Finding the biaxial strain in the (11-20) plane that gives Mg2Zn3CdSe6 (P3m1) a target volume per atom

This workflow looks for the biaxial strain in the (11-20) plane that brings the volume per atom of Mg2Zn3CdSe6 (P3m1) to 25.207 Å³, with a tolerance of 0.020 Å³. The calculations use WC in SIESTA. Only the settings -1, -0.5, 0, +0.5 and +1 % can be computed.

At 0 %, the first calculation gives 25.101 Å³. The current result is too low. Since stretching a crystal usually gives it more volume, the next setting is chosen on the side that corrects this, which is +0.5 %. It gives 25.218 Å³. With this result inside the tolerance, the workflow stops, having used two runs in total.